**Finding the biaxial strain in its plane that gives SiSnSe2S2 (single layer) a set film height**

The task: find the biaxial strain in its plane that gives SiSnSe2S2 (single layer) a film height of 2.930 Å, within 0.008 Å. We calculate with PBEsol in GPAW. We restrict the search to the settings we can compute, which are 0, +1.5, +3 and +6 %.

The search starts at 0 %, with a result of 2.949 Å. The first run used a setting at one end of the range and gave a value that is too high. Only settings on one side remain. The next run therefore uses +1.5 %, which gives 2.909 Å. No setting meets the target of 2.930 Å. The settings 0 % and +1.5 % are neighbours, and the target lies between their results. Neither result falls within the tolerance. The closest is 0 %, with 2.949 Å. A straight line between the two results reaches 2.930 Å at about +0.7 %.